Which of 11 crystals of four elements has a volume per atom of 39.22 Å³, within 0.70 Å³, is settled here by calculating the candidates one after another with PBE in GPAW.

The following table gives the known mean atomic mass of every candidate.

```
candidate    structure  mean atomic mass (u)
GaTlAsP           Pmm2                    95
TaAlNiRu          P4mm                    92
LaYNb2O8           I-4                    45
Cs2Au2I3Cl3       Fmm2                   115
KNb2BiO6        P4/mmm                    53
Ge8Te3Se2S3       C2/m                    76
Ti3Pt3SiGe2     C222_1                   100
CdSnSeS           Pmm2                    86
BaTi2PbO6         Pmm2                    54
MgSi2GeN4          I-4                    26
TlCuPb2O5       P4/mmm                    85
```

For crystals of four elements, earlier results indicate that a higher mean atomic mass usually comes with a larger volume per atom. The search uses this as a guide. Starting with Ge8Te3Se2S3, the calculation gives 23.55 Å³. Too low a result points to a higher mean atomic mass, and Cs2Au2I3Cl3, at 115 u, is calculated next, yielding 39.31 Å³. Here the tolerance is met, and this crystal is the one that was looked for.